**Volume per atom of Zn5Te4Se (Imm2) as a function of biaxial strain in the (001) plane**

Question: at which biaxial strain in the (001) plane does the volume per atom of Zn5Te4Se (Imm2) reach 27.56 Å³, within 0.03 Å³? We answer this with Stillinger-Weber calculations in LAMMPS. The list of possible settings is fixed: 0, +0.75, +1.5 and +2.25 %. Runs at other settings are not possible.

The first run, at +2.25 %, gives 27.73 Å³.
The search stands at a value that is too high. It is known that stretching a crystal usually gives it more volume. Following that, the next setting is +0.75 %. It gives 27.38 Å³.
The last two runs suggest, by a straight line, a setting of about +1.52 %. The closest we can use is +1.5 %. It gives 27.55 Å³.
The result falls within the tolerance. The search is done, with three runs in total.